At which biaxial strain in the (001) plane does the density of PtRu2W (Amm2) reach 17.26 g/cm³, within 0.03 g/cm³? Calculations with revTPSS in VASP answer this. The possible settings are -3, -2, -1 and 0 %, and no others.

At 0 %, the starting value is 16.91 g/cm³. -1 % is run next, because the value is too low and stretching a crystal usually lowers its density. It gives 17.08 g/cm³. A straight line through the last two runs reaches the target near -2.1 %. The nearest available setting, -2 %, gives 17.26 g/cm³. This lies close enough to the target of 17.26 g/cm³, and the search is complete after three runs.